Picking a candidate from crystals that contain gallium with a given effective electron mass

Out of 11 crystals that contain gallium, the goal is one with an effective electron mass of 0.37 mₑ, within 0.01 mₑ. Candidates are calculated one after another with LDA in GPAW. Before these calculations, the structures had been relaxed with a different method, PBEsol. Earlier calculations give the following band gaps for the candidates:

| candidate | structure | band gap (eV) |
|---|---|---|
| Ga4InP5 | I-4 | 1.44 |
| AlGaAg2Se4 | I-4 | 0.53 |
| AlGa2N3 | R3 | 2.75 |
| Ga5In3N8 | Pm | 0.86 |
| AlGaIn2O6 | Cm | 1.41 |
| Ga2Si2O7 | C2/m | 3.60 |
| Al2Ga3InN6 | P31m | 2.20 |
| GaInO3 | R-3 | 1.66 |
| ScAlGa2O6 | Cm | 3.33 |
| AlGa5N6 | Cm | 2.25 |
| LuGaO3 | R3c | 3.37 |

Looking at earlier results for crystals that contain gallium, the ones with a larger band gap mostly show a larger effective electron mass, so the band gap serves as a guide in the choice.

First up is AlGaIn2O6, with an effective electron mass of 0.22 mₑ.

We are below the target, so I chose AlGa2N3, which has a larger band gap (2.75 eV). The calculation gives 0.23 mₑ.

The result is below the target, so I moved to a crystal with a larger band gap, namely Ga2Si2O7 (3.60 eV). That gives 0.38 mₑ.

So this crystal is the one, found after three runs.